This example shows how to search 14 crystals of four elements for a formation energy of −1.767 eV/atom, to within 0.090 eV/atom, by calculating the formation energy of one candidate at a time with PBEsol in VASP.

Here is the volume per atom of each candidate, as found in earlier calculations.

```
candidate     structure  volume per atom (Å³)
Ti2GeSnO8           P-1                10.592
NiCuAuSn           Pmm2                14.969
Ca2Zn2S3O          Pmm2                17.581
Sr2CrFeSe6        Fm-3m                22.884
Al2Ga4Sb3P3        P3m1                24.425
MgCdSeS            P3m1                25.346
LaYSc2O6          P-3m1                14.043
AlGaIn6N8          P3m1                14.210
Sr3Nb4Pb3S16       C2/m                26.463
TiCrCuS4           Imma                16.775
TaNbTl2O6        P4/mmm                13.142
GaInBiAs             Cm                29.794
SrCaCd2O4        P4/mmm                14.938
Zr8SiCN6           C2/m                12.791
```

For crystals of four elements, earlier results suggest that the formation energy is mostly higher where the volume per atom is larger. This is our guide in choosing the next candidate.

Our first calculation is for TaNbTl2O6, and it gives −2.195 eV/atom. The result is below the target, so the next candidate should have a larger volume per atom. We choose NiCuAuSn, with 14.969 Å³, and get −0.059 eV/atom. Fitting a straight line to the last two results, we expect the target near a volume per atom of 13.508 Å³. We try LaYSc2O6, the nearest remaining candidate at 14.043 Å³, and get −3.587 eV/atom. That falls short of the target, so we choose a candidate with a larger volume per atom, namely SrCaCd2O4 at 14.938 Å³. The calculation gives −1.777 eV/atom. That falls within the tolerance, so the search among the crystals is complete.